This section looks for one among 9 crystals that contain nitrogen with an effective electron mass of 0.59 mₑ, within 0.02 mₑ. Candidates are calculated one at a time with PBE+rVV10L in VASP. The table below lists the band gap of each candidate. These values come from earlier calculations.

| candidate | band gap (eV) |
|---|---|
| LuSbN2F2 (P-4m2) | 0.4 |
| YScInN3 (P3m1) | 1.2 |
| Si5PbN8 (F-43m) | 2.2 |
| YAlInN3 (P3m1) | 1.6 |
| YGaInN3 (P3m1) | 1.0 |
| KMgScN2 (P-4m2) | 1.4 |
| BN (P6_3/mmc) | 3.7 |
| Ti2N2O (Cmc2_1) | 2.1 |
| HfSi5N8 (I-4) | 3.4 |

Earlier work on crystals that contain nitrogen gives a rule. A larger band gap mostly means a larger effective electron mass. The search follows this rule.

Si5PbN8 is the first candidate. Its effective electron mass is 0.21 mₑ.

The value is too low. So the search moves to a larger band gap. The next candidate is BN (3.7 eV), which gives 0.60 mₑ.

So this crystal meets the target of 0.59 mₑ. The search stops.